Goal: find which of 10 crystals that contain chlorine comes to a volume per atom of 13.41 Å³, within 0.50 Å³. I ran PET-MAD-S 1.6 in UPET, one candidate after another.

For each candidate the mean atomic mass is already known and given here.

| candidate | structure | mean atomic mass (u) |
|---|---|---|
| BaHfGeCl | R3m | 106 |
| Na2ClF | R-3m | 25 |
| LaCuNCl | R3m | 63 |
| Li2HCl | R-3m | 13 |
| Cs2TeCl6 | Fm-3m | 67 |
| In2BrCl | P4/mmm | 86 |
| MgCuPCl | I-4m2 | 39 |
| Na2Ti3Cl8 | R3m | 36 |
| NaBCl4 | Cmcm | 29 |
| Na6ICl5 | Cmmm | 37 |

The choice follows a trend seen earlier among crystals that contain chlorine, where a higher mean atomic mass mostly goes with a larger volume per atom.

For Na2Ti3Cl8, the first one I calculated, the volume per atom is 21.87 Å³. Above the target, so I went to a lower mean atomic mass. Li2HCl (13 u) gives 13.19 Å³. That matches the target of 13.41 Å³ within the tolerance, so this crystal is the one, found after two runs.